To find the biaxial strain in the (0001) plane at which TaNbCo4 (P-3m1) attains a strain normal to the plane of 1.014 %, within 0.200 %, we performed a series of MACE-MPA-0 calculations with MACE. Since runs are possible only at -2, -1, +1 and +2 %, the answer is restricted to these values.

Starting at −2 %, we obtain 2.272 %. It is known that a crystal that is stretched in a plane usually gets thinner across it. As the current result was too high, this pointed to +1 % as the next setting, and the run there gave −1.089 %.

Drawing a straight line through the last two points suggests that the target is reached at roughly −0.9 %. At the nearest available setting, −1 %, the calculation yields 1.126 %. This is close enough to the target of 1.014 % to fall within the tolerance, which ended the search.